Using CHGNet 0.3.0 in the chgnet package, we search for the strain along [11-20] under uniaxial stress at which the volume per atom of SiC (NiAs type) equals 8.33 Å³ within 0.01 Å³. Runs are possible only at -2, -1, 0, +1 and +2 %.

The first run, at 0 %, gives 8.41 Å³. It is known that stretching a crystal usually gives it more volume. With the value too high, the next setting is -1 %, and it gives 8.33 Å³. The target, 8.33 Å³, is met within tolerance. Search complete.